## Finding the biaxial strain in the (111) plane that gives MnCo (CsCl type) the in-plane stress we want

At which biaxial strain in the (111) plane does MnCo (CsCl type) reach an in-plane stress of -10.83 GPa, within 2.00 GPa? We answer that by running LDA calculations in CP2K 2026.2. The runs are limited to -3, -1.5, +1.5 and +3 %, with nothing in between.

Our first run is at +3 %, and it comes out at 13.45 GPa. We know that more stretching needs more tensile stress. With the current value too high, the sensible next step is -1.5 %, and that gives -7.78 GPa. Right direction, not enough. Next we try -3 %, further along, and get -16.08 GPa. No available setting hits the target. The results for -3 % and -1.5 %, which are next to each other, lie on either side of -10.83 GPa, but both fall outside the tolerance. The closest is -1.5 %, with -7.78 GPa. Linear interpolation between them gives about -2.1 %.